# Finding the pressure at which ScFe5 (P6/mmm) reaches the wanted lattice parameter c

The task is to find the pressure giving ScFe5 (P6/mmm) a lattice parameter c of 3.920 Å, to within 0.003 Å. Runs are done with SevenNet-l3i5 in SevenNet. Runs are possible only at 0, 2, 4 and 6 GPa.

The first run, at 0 GPa, gives 3.939 Å. The value so far is too high. Since pressure usually shortens the lattice parameters, the next run used 4 GPa, which gave 3.901 Å.

The last two runs, joined by a straight line, point to about 2.0 GPa. The nearest setting available is 2 GPa, which gives 3.919 Å. This is close enough to the target, and the search ends after three runs.